The band gap should be 1.4 eV, within 0.1 eV. Candidates: 12 crystals that contain gallium, calculated in turn with LDA (VWN) in FLEUR MaX-R8.1. Before the calculations, each structure was relaxed using r2SCAN+D3(BJ). Known mean atomic mass of each candidate:

```
candidate    structure  mean atomic mass (u)
Ga2SeS             R3m                  62.6
GaIn3TeSeS2       P3m1                  85.6
GaInTeSe           R3m                  97.8
GaS               R-3m                  50.9
GaIn3Se2S2        P3m1                  79.5
GaSe              C2/m                  74.3
GaSe             P-6m2                  74.3
Ga2SeS           P-3m1                  62.6
Ga3InSe3S         P3m1                  74.1
Ga4TeSeS2         P3m1                  68.7
Ga2TeSe           P3m1                  86.5
GaS           P6_3/mmc                  50.9
```

For crystals that contain gallium, earlier results link mean atomic mass and band gap: where the mean atomic mass is higher, the band gap is mostly smaller. This sets the order of the search.

Starting with GaSe (C2/m): 0.6 eV. Too low, so a crystal with a lower mean atomic mass is next: GaS (R-3m) (mean atomic mass 50.9 u). It gives 1.4 eV. The search ends with GaS (R-3m) at 1.4 eV. Target 1.4 eV, two runs in total.